Which of 9 crystals of space group P6_3/mmc that contain nitrogen has a formation energy of -1.360 eV/atom, within 0.040 eV/atom? The formation energy is calculated with PBE in the unnamed plane-wave code, one candidate at a time.

The known mean atomic mass of the candidates is as follows.

| candidate | mean atomic mass (u) |
|---|---|
| Ba3BiN | 127 |
| Zr4AlN3 | 54 |
| WMoN2 | 77 |
| VWN2 | 66 |
| NbVN2 | 43 |
| TiMoN2 | 43 |
| MoN | 55 |
| Ti2AlN | 34 |
| Ti4AlN3 | 33 |

Earlier work on crystals of space group P6_3/mmc that contain nitrogen shows a trend. A higher mean atomic mass mostly comes with a higher formation energy. The next candidate is chosen with this in mind.

The first candidate is WMoN2. Its formation energy comes out at -0.254 eV/atom.

Too high. The next candidate should have a lower mean atomic mass. Ti4AlN3, at 33 u, gives -1.468 eV/atom.

The last two results define a straight line. It meets the target at a mean atomic mass of about 37 u. Ti2AlN, at 34 u, is nearest among those left. It yields -1.173 eV/atom.

The search ended without a match. The results so far and the search rule place the wanted crystal at a mean atomic mass between 33 u and 34 u. No untried candidate falls in that range. The closest result was that of Ti4AlN3, at -1.468 eV/atom.